**Worked example: finding the biaxial strain in the (0001) plane at which Ti3NiCu2S8 (R-3m) reaches a chosen maximum atomic spin moment**

We want the biaxial strain in the (0001) plane that brings the maximum atomic spin moment of Ti3NiCu2S8 (R-3m) to 0.82 μB, with a tolerance of 0.01 μB. To find it, we run calculations with PBE in VASP at several settings. For this exercise, a calculation can be done at -1.6, -0.8, 0, +0.8 and +1.6 %, but not in between or beyond these values.

Our first try is at 0 %, and it comes out at 0.78 μB. The result falls short, and we do not yet know which way to move. Trying +0.8 % gives 0.82 μB. The result falls within the tolerance, so the search is finished after two runs.